## A worked search: matching a target defect formation energy among phosphorus vacancies in crystals that contain nitrogen

Our question: among 12 phosphorus vacancies in crystals that contain nitrogen, which one has a defect formation energy of −0.4 eV, to within 0.1 eV? Each candidate is calculated separately with PBEsol in VASP 6.6.1. The following table collects the maximum shift of a host atom of each candidate from earlier calculations.

| candidate | crystal structure | defect | max. shift of a host atom (Å) |
|---|---|---|---|
| Al2Ga2PN3 | P3m1 | P vacancy, cell of 31 atoms | 0.3 |
| Ga2PN | R3m | P vacancy, cell of 27 atoms | 0.4 |
| In3AsPN | P3m1 | P vacancy, cell of 23 atoms | 0.9 |
| Al2Ga3InP3N3 | P31m | P vacancy (next to 1 Al and 3 Ga), cell of 35 atoms | 0.4 |
| Hf2Nb2PC2N | I4/mmm | P vacancy, cell of 31 atoms | 0.1 |
| B5P4N | Cm | P vacancy (site 1 of 4), cell of 29 atoms | 0.6 |
| AlGaPN | Pmm2 | P vacancy, cell of 31 atoms | 0.4 |
| Al3SbPN | Cm | P vacancy, cell of 35 atoms | 0.6 |
| B2PN | R3m | P vacancy, cell of 51 atoms | 0.4 |
| Al2Ga4P3N3 | P3m1 | P vacancy (site 2 of 3), cell of 35 atoms | 0.5 |
| AlB2PN2 | Imm2 | P vacancy, cell of 29 atoms | 0.5 |
| Al2PN | P3m1 | P vacancy, cell of 35 atoms | 0.3 |

A useful pattern from earlier results: among phosphorus vacancies in crystals that contain nitrogen, a larger maximum shift of a host atom mostly comes with a higher defect formation energy. We will use this as a guide.

1. To begin, we take the P vacancy in Al2Ga2PN3, which gives 0.1 eV.
2. We are above the target, so we go to the P vacancy in Hf2Nb2PC2N, whose maximum shift of a host atom of 0.1 Å is smaller. This gives −0.4 eV.

We are now close enough to the target of −0.4 eV, and this crystal is the one we wanted.